## A target bulk modulus in crystals of space group P6_3mc that contain nitrogen

Here's the question. We have 9 crystals of space group P6_3mc that contain nitrogen. Which one has a bulk modulus of 365.34 GPa, within 10.00 GPa? We calculate the bulk modulus with PBEsol in the unnamed code, one candidate at a time. We already know the mean nearest-neighbour distance of each candidate from earlier calculations. Here they are.

```
candidate  mean nearest-neighbour distance (Å)
MoN                                       2.13
H4NF                                      1.15
Y2AlN3                                    2.06
CuSeCN                                    1.51
AlGa2N3                                   1.92
AlGaInN3                                  1.94
Ga2InN3                                   1.97
AlIn2N3                                   2.02
WMo3N4                                    2.14
```

Here is a useful trend. Among crystals of space group P6_3mc that contain nitrogen, when the mean nearest-neighbour distance is larger, the bulk modulus is mostly higher too. Earlier results show this. We follow it. The first run is AlGaInN3, and it gives 168.64 GPa. That's below the target. We go for a larger mean nearest-neighbour distance: WMo3N4, with 2.14 Å. Result: 375.32 GPa. So this is the crystal we were looking for.